## Finding a target Young's modulus among crystals of three elements

Which of 9 crystals of three elements has a Young's modulus of 123 GPa, within 6 GPa? The Young's modulus is calculated with r2SCAN+D3(BJ)-ATM in the unnamed code, one candidate at a time.

The table below gives the formation energy of every candidate. These values come from earlier calculations.

```json
[
  {"candidate": "Zn2SnO4 (spinel)", "formation energy (eV/atom)": -1.6444},
  {"candidate": "In4Bi3Sb (P-43m)", "formation energy (eV/atom)": -0.0896},
  {"candidate": "ScAlO3 (R3c)", "formation energy (eV/atom)": -3.5756},
  {"candidate": "Al3AsP2 (Cmc2_1)", "formation energy (eV/atom)": -0.6840},
  {"candidate": "Al3Sb2As (P3m1)", "formation energy (eV/atom)": -0.3142},
  {"candidate": "Mg2SnO4 (spinel)", "formation energy (eV/atom)": -2.5151},
  {"candidate": "In4SbP3 (P-43m)", "formation energy (eV/atom)": -0.2839},
  {"candidate": "AsPO4 (Cmcm)", "formation energy (eV/atom)": -1.6854},
  {"candidate": "NbPO4 (Cmcm)", "formation energy (eV/atom)": -2.4162}
]
```

For crystals of three elements, a higher formation energy mostly goes with a lower Young's modulus. The search uses this trend to pick candidates.

The first candidate is Mg2SnO4. Its Young's modulus comes out at 190 GPa. This lies above the target. We therefore try Zn2SnO4, whose formation energy is higher, at -1.6444 eV/atom. Its result is 147 GPa. The result is too high. We turn to a higher formation energy and choose Al3AsP2 (-0.6840 eV/atom). It yields 122 GPa. This is the crystal that was looked for. The search took three runs.